Which of 12 crystals of space group R-3m has an effective hole mass of 0.61 mₑ, to within 0.02 mₑ? The effective hole mass is calculated for one candidate after another with WC in FLEUR. The crystal structures used here had been relaxed beforehand with PBEsol.

Earlier calculations already provide minimum direct gap for all candidates, summarised in this table.

```
candidate   minimum direct gap (eV)
Sc3Ga2N5                       1.55
YScGa2N4                       1.83
SrPb3Se2S2                     0.68
LiYSe2                         2.57
Ca2PBr                         1.71
LiYTe2                         1.97
Ca2PCl                         1.64
CaPbSe2                        1.26
NaLaSe2                        2.58
Ca2AsBr                        1.49
Sc3Al2N5                       1.46
ScInN2                         2.53
```

Among crystals of space group R-3m, a larger minimum direct gap has mostly gone with a larger effective hole mass in earlier results, and the choice here follows this. The search begins with NaLaSe2, which gives 1.15 mₑ. Since the result is above the target, CaPbSe2 is chosen next for its smaller minimum direct gap of 1.26 eV. Its result is 0.27 mₑ. Since the result is too low, LiYTe2 is chosen next for its larger minimum direct gap of 1.97 eV, and it gives 0.45 mₑ. The value lies below the target. A candidate with a larger minimum direct gap is needed. ScInN2, at 2.53 eV, gives 0.40 mₑ. Against the rule of thumb, ScInN2 lands further from the target, which shows that minimum direct gap alone does not decide. The search continues. Since the result is too low, LiYSe2 is chosen next for its larger minimum direct gap of 2.57 eV, and it gives 0.60 mₑ. The search is complete after five runs, since this crystal meets the target.